**Dependence of the strain normal to the plane of CaLi4N2 (I4_1/amd) on biaxial strain in the (001) plane**

At which biaxial strain in the (001) plane does the strain normal to the plane of CaLi4N2 (I4_1/amd) come to -0.6 %, within 0.1 %? This is determined from PBEsol calculations carried out in VASP 6.6.1. Only the settings -2.4, -1.2, +1.2 and +2.4 % are accessible to the calculations.

The first run, at -1.2 %, gives 0.6 %. The current value is too high. It is known that a crystal that is stretched in a plane usually gets thinner across it. The search therefore moves to +2.4 %, which yields -1.1 %.

A straight line through the last two runs reaches the target at about +1.3 %. The nearest available setting, +1.2 %, gives -0.6 %. With this result inside the tolerance, the search ends.